## Setting the biaxial strain in the (11-20) plane to hit a target mean nearest-neighbour distance for LaAlO3 (R-3c)

The question was which biaxial strain in the (11-20) plane brings the mean nearest-neighbour distance of LaAlO3 (R-3c) to 2.0280 Å, give or take 0.0006 Å. I answered it with CHGNet 0.3.0+D3(BJ) runs in the chgnet package. Keep in mind that the settings are limited to 0, +1, +2 and +3 %.

I started at +2 %. That gave 2.0328 Å.

We are too high at this point. It is known that stretching a crystal usually moves its atoms apart. That points to +1 %, which gives 2.0278 Å.

This lies within the tolerance of the target. The search took two runs.